**Finding the strain along [001] under uniaxial stress at which PbSO3 (P2_1/m) reaches a target band gap**

For PbSO3 (P2_1/m), where does the band gap hit 3.29 eV, to within 0.01 eV, as we vary the strain along [001] under uniaxial stress? We find out with PBEsol in Quantum ESPRESSO. Keep in mind, though, that runs are possible at -2, -1, 0, +1 and +2 % and nowhere in between.

Our opening run at +1 % yields 3.24 eV.

We're too low, and we need a second point to see the trend, so we run at 0 %. The result is 3.26 eV.

Since the last step went the right way without reaching the target, -1 % is next, and it gives 3.28 eV.

That is close enough, and with three runs made the search is finished.